**Which of the films that contain tantalum meets a target density of states near the Fermi level**

Which of 12 films that contain tantalum has a density of states near the Fermi level of 1.1 states/eV per atom, within 0.1 states/eV per atom? The density of states near the Fermi level is calculated with PBEsol in VASP, one candidate at a time. From earlier calculations, the candidates have the following mean nearest-neighbour distances:

```
candidate,crystal structure,film,mean nearest-neighbour distance (Å)
TaRu3(111),Cu3Au type,6.7 Å,2.6519
ScTaN2(11-20),P6_3/mmc,4.6 Å,2.0227
TaReTe2S2(110),Imm2,15.3 Å,2.4791
TaNbW2O8(010),Cmm2,7.0 Å,1.9416
TiTa2N3(001),I4/mmm,6.5 Å,2.0871
TaNb2CN2(010),Imm2,4.4 Å,2.1236
TaWSi4(100),Cmmm,6.9 Å,2.5667
Zr2Ta3(0001),R-3m,14.6 Å,2.7621
TaW(010),Cmmm,6.9 Å,2.7334
Ta3Mo2(010),Fmmm,4.6 Å,2.6366
Ta3CN2(010),Amm2,18.3 Å,2.0653
TiTaAl4(010),Amm2,3.9 Å,2.7319
```

In earlier results for films that contain tantalum, those with a larger mean nearest-neighbour distance mostly have a higher density of states near the Fermi level. The choice of candidate follows this trend.

First calculated is TaNbW2O8(010): 0.5 states/eV per atom.

Too low, so the search moves to a larger mean nearest-neighbour distance and takes TaReTe2S2(110) (2.4791 Å), which yields 0.5 states/eV per atom.

This is too low, so the next candidate has a larger mean nearest-neighbour distance: Zr2Ta3(0001), at 2.7621 Å. It gives 1.5 states/eV per atom.

A straight line through the last two results puts the target at a mean nearest-neighbour distance of about 2.6489 Å. Of the remaining candidates, TaRu3(111) comes nearest, at 2.6519 Å, and gives 1.2 states/eV per atom.

This is the crystal the search was looking for.